The aim was to find the biaxial strain in the (001) plane for which the volume per atom of Fe3Ni8Pt (Pmmm) equals 11.915 Å³ within 0.030 Å³. All runs used MACE-MPA-0 in MACE 0.3.16. Calculations are available only at the following settings: -3, -1.5, 0, +1.5 and +3 %.

An initial calculation at 0 % yields 11.642 Å³. It is known that stretching a crystal usually gives it more volume. As the value so far was too low, the search moved to +1.5 %, where the result was 11.794 Å³. From a linear estimate based on the last two runs, the target should be reached near +2.7 %. The run at +3 %, the nearest available setting, gives 11.933 Å³. This agrees with the target of 11.915 Å³ within the tolerance, and the search ends after three runs.